## Progress on matching a set band gap among crystals that contain indium

Which of 10 crystals that contain indium has a band gap of 2.20 eV, within 0.09 eV? To answer this, we calculated the band gap of the candidates one at a time, with LAK in VASP 6.6.1. We took the crystal structures as relaxed earlier with r2SCAN.

The table below gives the mean atomic mass of each candidate, which was known before the search began.

```
candidate	mean atomic mass (u)
Al2Ga3InN6 (Pm)	38
GaIn2Bi2P (I-4m2)	125
InAs (zinc blende)	95
In4CuAu (P4/mmm)	120
Ga5InP6 (Cm)	54
MgInAsSe (R3m)	73
Al3In2Sb2As3 (R3m)	78
InSn3 (I-42d)	118
Sr4Al3InSn4 (P3m1)	85
AlGaIn2N4 (I-4)	48
```

The selection was guided by the trend seen earlier for crystals that contain indium, in which a higher mean atomic mass mostly comes with a smaller band gap.

1. The search opened with MgInAsSe, which gave 1.41 eV.
2. This is too low, so we turned next to a crystal with a lower mean atomic mass, namely Ga5InP6, whose mean atomic mass is 54 u. It gave 2.16 eV.

With this result the sought crystal had been found, and no further candidates were examined.